The aim here is to find the shear strain between [100] and [001] that gives Si2Ge3Sn (I-4m2) a mean nearest-neighbour distance of 2.4900 Å within 0.0007 Å. All calculations were done with PBE in SIESTA 5.4.2. Only 0, +1.2, +2.4 and +3.6 % can be used as settings.

A first run at 0 % results in 2.4990 Å. First run: an extreme setting, and the value is too high. There is nothing further out in that direction, so the search moves the other way. +2.4 % gives 2.4896 Å. The value is within the tolerance, so the search was complete after two runs.